Locating a target effective hole mass within a set of crystals of three elements

We sought which of 8 crystals of three elements has an effective hole mass of 2.71 mₑ, within 0.08 mₑ, calculating the effective hole mass one candidate at a time with PBEsol in Quantum ESPRESSO.

From earlier calculations, the band gap is available for all candidates. These values are listed below.

| candidate | band gap (eV) |
|---|---|
| HfSi5C6 (P3m1) | 1.1 |
| CsKCl2 (Cmcm) | 4.6 |
| Au8SO3 (P-42m) | 0.4 |
| CaMg2Sb2 (P-3m1) | 0.7 |
| Ga5As3P2 (Cm) | 0.9 |
| Li4SiO4 (Cmcm) | 5.4 |
| Mg3Hg2Se5 (I-4m2) | 0.5 |
| Ga5In2P7 (R3m) | 0.9 |

Since earlier results for crystals of three elements show that a larger band gap mostly goes with a larger effective hole mass, the candidates are chosen with this in mind.

The search starts with CsKCl2, which yields an effective hole mass of 2.25 mₑ.

As the result is too low, Li4SiO4 was taken next because of its larger band gap, 5.4 eV, and it gives 2.66 mₑ.

As this value agrees with 2.71 mₑ within the tolerance, this is the crystal sought, and the search ends here.